The question is this. Which of 13 crystals that contain chlorine has a minimum direct gap of 0.55 eV, within 0.10 eV? The minimum direct gap is calculated for one candidate at a time, with LDA in Quantum ESPRESSO 7.5. A prior relaxation with PBE+D3(BJ) provided the crystal structures. Each candidate is listed with its mean atomic mass, which is known beforehand.

| candidate | structure | mean atomic mass (u) |
|---|---|---|
| AlCuBr2Cl2 | Cm | 53.54 |
| SnCl4 | P2/c | 52.10 |
| AlCl3 | C2/m | 33.33 |
| ZrNCl | R-3m | 46.89 |
| Sc2Te2ICl | P3m1 | 84.58 |
| Sb2Te2ICl | P3m1 | 110.18 |
| HfCdCl6 | R3 | 62.95 |
| GaCuBr2Cl2 | Cm | 60.66 |
| ScCuBr2Cl2 | Cm | 56.53 |
| Bi2Te2ICl | P3m1 | 139.25 |
| As2Te2ICl | P3m1 | 94.57 |
| ZrHfN2Cl2 | R3m | 61.44 |
| MgCdCl4 | P2/m | 46.42 |

We draw on earlier results for crystals that contain chlorine. In these, a higher mean atomic mass usually comes with a smaller minimum direct gap. The search is guided accordingly.

The starting candidate is MgCdCl4. The value obtained is 3.49 eV. This is too high. The next candidate should have a higher mean atomic mass. We take Sb2Te2ICl, with a mean atomic mass of 110.18 u. It gives 0.56 eV. This is the crystal we were looking for.